To find the share of In replaced by Ga at which Sc2AlIn3N6 (C2/m) has a mean nearest-neighbour distance of 2.077 Å (within 0.004 Å), I ran a series of LDA calculations in VASP. No settings other than 0, 33.3, 66.7 and 100 % can be used for the runs.

At 0 %, the calculation gives 2.160 Å. With the first run at the end of the available range giving a value that is too high, all remaining settings lie on one side of it. Of these, 33.3 % is tried next and gives 2.114 Å. Drawing a straight line through the two most recent points puts the target near 60 %, so the next run is at 66.7 %, the closest setting available, and it yields 2.087 Å.

Still short of the target, though moving the right way. A run further along, at 100 %, gave 2.075 Å. This lies within the tolerance, so the search ends here. Exactly 2.077 Å would be expected at about 94.5 %, by interpolation between the runs.